The goal is to find, among 11 crystals of space group Cmmm that contain iridium, one with a density of states near the Fermi level of 1.01 states/eV per atom ± 0.05 states/eV per atom. Each candidate is calculated with PBEsol in Quantum ESPRESSO. The volume per atom of each candidate is known from earlier calculations:

```
candidate   volume per atom (Å³)
IrWO4                      10.95
YCoIr4                     16.03
AgIr                       15.35
Al4NiCuIr2                 12.83
Al4CuPt2Ir                 13.73
Al4CoIr                    15.77
PtIr7                      14.16
Cu3Ir                      12.41
Al4NiPt2Ir                 13.43
IrRu                       14.18
AgIr3                      14.55
```

Earlier results for crystals of space group Cmmm that contain iridium show that those with a larger volume per atom mostly have a higher density of states near the Fermi level. This guides the choice of the next candidate.

The search begins with AgIr3, whose density of states near the Fermi level is 1.55 states/eV per atom. That is too high, so a crystal with a smaller volume per atom comes next: Al4NiPt2Ir, with a volume per atom of 13.43 Å³. It gives 0.35 states/eV per atom. From a linear estimate, the target lies at a volume per atom of about 14.05 Å³. Among the candidates left, PtIr7 is closest with 14.16 Å³, giving 0.98 states/eV per atom. With this result, the sought crystal is found and the search is complete.